**Finding the share of Sc replaced by Mn that gives ScS (rock salt) the wanted lattice parameter c**

Which share of Sc replaced by Mn gives ScS (rock salt) a lattice parameter c of 5.075 Å, within 0.009 Å? Calculations with PBEsol in GPAW settle this. We can run the calculations only at 0, 33.3, 66.7 and 100 %.

Starting at 100 %, we obtain 4.955 Å.

We begin at the edge of the range and get a value that is too low. This leaves one direction open, so we continue with 66.7 % and obtain 5.074 Å. That is within the tolerance, so no further runs are needed.